Among 9 crystals of space group C222, the search is for a crystal with a minimum direct gap of 3.040 eV, allowing 0.200 eV. Each candidate's minimum direct gap is computed in turn with LDA in VASP. All structures entered the calculations already relaxed, the relaxation having been done with PBE. As a guide, the following table gives the mean atomic mass of each crystal, already known.

```
candidate   mean atomic mass (u)
Si2GeO6                       25
Sc4GeSnTe8                    99
Zr3HfO8                       48
Si2SnO6                       30
ZrSi2O6                       27
HfTi3O8                       38
TiSi2O6                       22
GaAlAs2                       62
HfSi2O6                       37
```

Among crystals of space group C222, previous calculations indicate that a higher mean atomic mass usually goes with a smaller minimum direct gap. This trend informs which candidate to examine next.

Calculated first, GaAlAs2 has a minimum direct gap of 0.747 eV. With the value below the target, Si2SnO6 is chosen for its lower mean atomic mass of 30 u. Its result is 3.002 eV. With this value close to 3.040 eV, the search has found its crystal after two runs.